Target density for GeSiC2 (R3m): a scan over biaxial strain in the (11-20) plane

At which biaxial strain in the (11-20) plane does GeSiC2 (R3m) have a density of 4.764 g/cm³, to within 0.010 g/cm³? We address this with PBEsol calculations in VASP. Calculations could be carried out at -3.6, -2.4, -1.2 and 0 % and at no other settings.

At -1.2 %, the calculation yields 4.574 g/cm³.

The result so far is too low. It is known that stretching a crystal usually lowers its density. The next run therefore uses -3.6 %. It gives 4.762 g/cm³. The target is reached at -3.6 %, with 4.762 g/cm³. In total, two runs were made.